In this example we want to find the biaxial strain in the (0001) plane at which the mean nearest-neighbour distance of Ta2Nb3N5 (P-6m2) comes to 2.219 Å, within 0.001 Å. We answer this with calculations using PBE in the unnamed plane-wave code. Only -2.25, -1.5, -0.75 and 0 % are available as settings for the runs, and any answer must be chosen from among them.

The first run is made at 0 % and gives a value of 2.233 Å.
Since the result so far is too high and since stretching a crystal usually moves its atoms apart, the sensible next step is -0.75 %. Running it gives 2.226 Å.
From a linear estimate based on the latest two runs, the target should be reached at about -1.50 %. We choose -1.5 % as the nearest setting and obtain 2.219 Å.
That result is close enough to the target, 2.219 Å, and the search ends after three runs.

Before moving on, let us collect the runs we have just described in one table, keeping the order in which they were done.

| strain (%) | mean nearest-neighbour distance (Å) |
|---|---|
| 0 | 2.233 |
| -0.75 | 2.226 |
| -1.5 | 2.219 |